Runs with PBEsol in Quantum ESPRESSO search for the strain along [100] under uniaxial stress that brings the mean nearest-neighbour distance of Ba2NbGaO6 (P4/mmm) to 2.1259 Å, within 0.0007 Å. Runs are possible only at -2.4, -1.6, -0.8 and 0 %.

Starting at 0 % yields 2.1353 Å.

Current value: too high. It is known that stretching a crystal usually moves its atoms apart. Accordingly, -1.6 % comes next and gives 2.1255 Å.

That is within the tolerance of the target, so the search ends.